Using UPET 0.3.1 with PET-OMAD-S, we search for the strain along [1-100] under uniaxial stress giving SiC (P3m1) a mean nearest-neighbour distance of 1.7940 Å, within 0.0006 Å. Only the settings -2, -1, 0, +1 and +2 % are available for runs.

A first run at 0 % returns 1.7904 Å. It is known that stretching a crystal usually moves its atoms apart. As the current value is too low, the search moves to +2 % and obtains 1.7944 Å. Target reached: +2 % gives 1.7944 Å, using two runs in total. Between the runs, an interpolation puts exactly 1.7940 Å at about +1.80 %.